Mg6ZnCdO8 (P4/mmm): setting band gap by strain along [001] under uniaxial stress

At which strain along [001] under uniaxial stress does Mg6ZnCdO8 (P4/mmm) reach a band gap of 1.325 eV, within 0.020 eV? Runs with PBE in SIESTA answer this. The crystal structures used here had been relaxed with PBEsol. We can compute at -2, -1, 0, +1 and +2 %, and at no setting in between.

Starting at -1 %: 1.503 eV.

Above target. One run does not show which way to go, so +1 % is tried next: 1.320 eV. This is within tolerance of the target, so the search ends.